The thickness of a film with (101) faces at which the minimum direct gap of PtS (P4_2/mmc) reaches 0.26 eV, within 0.01 eV, was sought by calculations at the PBEsol level with PySCF 2.15.1. Structural relaxation had been performed with r2SCAN before the calculations reported here. Calculations can be performed only at the following settings: 9, 12.1, 15.1 and 18.1 Å.

The first run, at 12.1 Å, gave 0.37 eV.

The first value lies above the target. To establish which way to proceed, a second run was carried out at 15.1 Å. The result was 0.29 eV.

Although the change was in the right direction, it was insufficient. A run at 18.1 Å, further on, yielded 0.26 eV.

This lies within the tolerance, and the search is ended.